The volume per atom of HgTe (wurtzite) as a function of share of Hg replaced by Cd, with a search for a target value

For HgTe (wurtzite), I want the share of Hg replaced by Cd that puts the volume per atom at 34.30 Å³, within 0.02 Å³. The runs use PBEsol in VASP 6.6.1. The available settings are 0, 16.7, 66.7, 83.3 and 100 %, and I have no runs between them.

I start at 100 %, which gives 34.23 Å³.

The first run uses the setting at one end of the range and gives a value that is too low. Only settings on one side remain, so 66.7 % comes next. It gives 34.36 Å³.

Drawing a straight line through the last two results, I expect the target at about 82 %. At 83.3 %, the nearest setting, I get 34.30 Å³.

That is close enough to the target of 34.30 Å³, and the search ends here.

The table below lists all runs described above, in the order I made them.

<table>
<tr><th>share replaced (%)</th><th>volume per atom (Å³)</th></tr>
<tr><td>100</td><td>34.23</td></tr>
<tr><td>66.7</td><td>34.36</td></tr>
<tr><td>83.3</td><td>34.30</td></tr>
</table>